# Screening crystals that contain magnesium by minimum direct gap

To find which of 10 crystals that contain magnesium reaches a minimum direct gap of 1.8 eV (within 0.1 eV), I calculated candidates one after the other using r2SCAN in GPAW. Relaxation of the structures was done earlier, with PBE.

For guidance I had the mean atomic mass of all candidates already, as in this table.

| candidate | structure | mean atomic mass (u) |
|---|---|---|
| MgZnS2 | P3m1 | 38.5 |
| MgZnF4 | Cmmm | 27.6 |
| MgCdSe2 | P3m1 | 73.7 |
| MgZnO2 | R3m | 30.4 |
| MgZnTe2 | P3m1 | 86.2 |
| Mg2SiSnO6 | R3 | 29.1 |
| BaMg2Bi2 | P-3m1 | 120.8 |
| MgZnSe2 | P3m1 | 61.9 |
| MgCd2Te2Se | P3m1 | 97.2 |
| MgZnSe2 | R3m | 61.9 |

Earlier results for crystals that contain magnesium show that those with a higher mean atomic mass mostly have a smaller minimum direct gap, so I used that to guide the choice. The first candidate was Mg2SiSnO6, and its minimum direct gap came out as 4.2 eV. With the result too high, MgZnTe2 came next because of its higher mean atomic mass (86.2 u). It gave 1.8 eV. This one fits, and the search ended after two runs.